## Which shear strain between [1-100] and [0001] brings LaZn2 (P6/mmm) to the desired mean nearest-neighbour distance

At which shear strain between [1-100] and [0001] does the mean nearest-neighbour distance of LaZn2 (P6/mmm) reach 2.831 Å, within 0.001 Å? To answer this I ran calculations with PBEsol in the unnamed plane-wave code. Please keep in mind that the runs are restricted to 0, +0.75, +1.5 and +2.25 %.

At 0 %, the first calculation gave 2.834 Å. With the extreme setting of the first run giving too high a result, every remaining candidate lay on a single side of it. Of these, +0.75 % was tried next, and the calculation returned 2.830 Å. As this is within the tolerance, no further runs were needed. The search took two runs in total. If one interpolates between the runs, a value of exactly 2.831 Å corresponds to about +0.563 %.